Which of 14 crystals that contain rhenium has an elastic constant C11 of 89.5 GPa, within 4.0 GPa? To answer this, the elastic constant C11 is computed for each candidate in turn, with PBE+D3(BJ) in the unnamed code.

The formation energy of each candidate, known from earlier calculations, is listed in the following table.

```
candidate  structure  formation energy (eV/atom)
ReTeS            R3m                      −0.097
ReTeS          P-6m2                      −0.065
ReMoSe2S2       P3m1                      −0.548
ReW3Se8        P-6m2                      −0.440
ReSeS            R3m                      −0.265
NbReS4         P-6m2                      −0.813
ReSeS         P6_3mc                      −0.264
Re2TeSe2S       P3m1                      −0.100
Re2SeS3         P3m1                      −0.332
ReWTeS3         P3m1                      −0.529
ReSeS           P3m1                      −0.258
ReTeS         P6_3mc                      −0.106
Re2TeSe3       P-3m1                      −0.014
ReMo3S8        P-6m2                      −0.858
```

Among crystals that contain rhenium, earlier calculations indicate that those with a higher formation energy generally have a lower elastic constant C11, and the selection was made on this basis. The search begins with Re2SeS3, which gives 108.2 GPa. The result lies above the target, so ReSeS (P3m1), whose formation energy is higher at −0.258 eV/atom, is calculated next. It yields 128.5 GPa. Contrary to the rule of thumb, ReSeS (P3m1) gives a value further from the target. The formation energy is therefore not the sole factor, and the search goes on. To lower the result, a candidate with a higher formation energy is selected: Re2TeSe3 (−0.014 eV/atom), giving 91.2 GPa. Re2TeSe3 meets the target with 91.2 GPa, after three runs.